### Finding the strain along [111] under uniaxial stress at which Si3SnC4 (P-43m) reaches a target uniaxial stress

We search for the strain along [111] under uniaxial stress at which the uniaxial stress of Si3SnC4 (P-43m) equals 3.5 GPa within 0.7 GPa, using LDA in the unnamed code. Runs can only be done at -1.6, -0.8, +0.8 and +1.6 %. Nothing in between is available.

The first run, at +1.6 %, gives 7.0 GPa. So far the result is too high. It is known that more stretching needs more tensile stress. This points to +0.8 % as the next setting, and it gives 3.5 GPa. That is close enough to the target of 3.5 GPa, so the search stops here after two runs.